### Setting the pressure to obtain a given mean nearest-neighbour distance for CuInS2 (I-42d)

For CuInS2 (I-42d), we search for the pressure that gives a mean nearest-neighbour distance of 2.28 Å, within 0.01 Å, using PBEsol as implemented in GPAW. We compute this quantity only at 0, 1.5, 3, 4.5 and 6 GPa.

A first calculation at 0 GPa gives 2.34 Å.

The value so far is too high. Since pressure usually brings the atoms closer together, the next run uses 1.5 GPa, which gives 2.32 Å.

A linear estimate from the last two runs puts the target near 4.5 GPa, so we run at 4.5 GPa, the closest available setting, and obtain 2.30 Å.

The straight line through the two most recent points crosses the target at roughly 7.5 GPa. Running at 6 GPa, as close as the settings allow, gives 2.28 Å.

This run satisfies the tolerance and completes the search.